Which of 10 single layers has an ionisation energy of 7.57 eV, within 0.10 eV? We calculate the ionisation energy one candidate at a time with RPBE in SIESTA. We take the structures from an earlier relaxation with PBEsol.

The following table gives the band gap of the candidates, taken from earlier calculations.

| candidate | band gap (eV) |
|---|---|
| Ga2Sb4Te9 | 0.25 |
| In2Cd2O5 | 1.09 |
| InS | 2.23 |
| Bi2Sb4Te9 | 0.85 |
| Zn2In2O5 | 1.70 |
| In2Sb4Te9 | 0.16 |
| Sc2Sb4Te9 | 0.80 |
| Y2Sb4Te9 | 1.09 |
| In2Hg2O5 | 0.24 |
| InTe | 1.89 |

Among single layers, a larger band gap mostly goes with a higher ionisation energy, according to earlier results. This guides which candidate we try.

We start with Zn2In2O5, which gives 7.96 eV. Since the value is too high, we try In2Cd2O5, which has a smaller band gap (1.09 eV). It gives 7.59 eV. So this crystal is the one we look for, found after two runs.